### Search over strain along [001] under uniaxial stress for a chosen density of ZrTi3O8 (P-4m2)

The aim was to find the strain along [001] under uniaxial stress at which the density of ZrTi3O8 (P-4m2) reached 4.107 g/cm³, within 0.006 g/cm³. Calculations with rigid-ion Morse in LAMMPS were used. Runs were possible only at -3, -1.5, 0, +1.5 and +3 %.

At -1.5 %, the first run gave 4.139 g/cm³. The last value came out too high. As stretching a crystal usually lowers its density, the appropriate side was clear, and +1.5 % produced 4.082 g/cm³.

From a straight line through the last two points, the target lay at about +0.2 %. A run at the nearest available setting, 0 %, returned 4.110 g/cm³. The result fell inside the tolerance, so no further runs were made. The search took three runs.